Which of the crystals of space group I4mm has the wanted maximum zone-centre phonon frequency without LO shift

Here the target is a maximum zone-centre phonon frequency without LO shift of 174 cm⁻¹, within 20 cm⁻¹. There are 12 crystals of space group I4mm to choose from. We work through them one at a time with PBEsol in VASP. Each candidate's volume per atom is already known from earlier work. Here they are.

| candidate | volume per atom (Å³) |
|---|---|
| Hg2IBr | 32.140 |
| SrPtSn3 | 25.747 |
| LaScInN3 | 14.180 |
| Sc3AlGaN5 | 10.413 |
| K2SnI4BrCl | 37.496 |
| YSc3InN5 | 12.174 |
| ScIrSi3 | 16.081 |
| LaAl3Au | 20.436 |
| HfTiSn2O6 | 13.121 |
| HfSnPb2O6 | 13.848 |
| Ti2NbC2N | 10.127 |
| TiAlRu | 14.444 |

Earlier work on crystals of space group I4mm helps here. In those crystals, the maximum zone-centre phonon frequency without LO shift mostly falls as the volume per atom rises. So we pick candidates accordingly. Start with LaScInN3. The calculated maximum zone-centre phonon frequency without LO shift is 566 cm⁻¹. The result is above the target. We move to SrPtSn3, with a larger volume per atom of 25.747 Å³. Its result is 187 cm⁻¹. That matches 174 cm⁻¹. The search ends after two runs.